### Using the biaxial strain in the (10-10) plane to reach a given volume per atom for Li8SnO6 (R-3)

The task is to find the biaxial strain in the (10-10) plane at which Li8SnO6 (R-3) has a volume per atom of 9.085 Å³, within 0.030 Å³. The calculations are carried out with PET-OMat-S in UPET. The runs are restricted to -2, -1, 0, +1 and +2 %, and no other settings can be used.

The first calculation is made at 0 % and gives 9.007 Å³. At this stage the value is too low. We know that stretching a crystal usually gives it more volume, so we move to +2 % and obtain 9.269 Å³.

A linear estimate from the last two runs puts the target at about +0.6 %. The nearest setting we can use is +1 %, giving 9.138 Å³. Between 0 % and +1 % the result passes through 9.085 Å³, but neither setting gives a value within the tolerance. The nearer one is +1 %, with 9.138 Å³. On a straight line between the two results, the target would sit at approximately +0.6 %.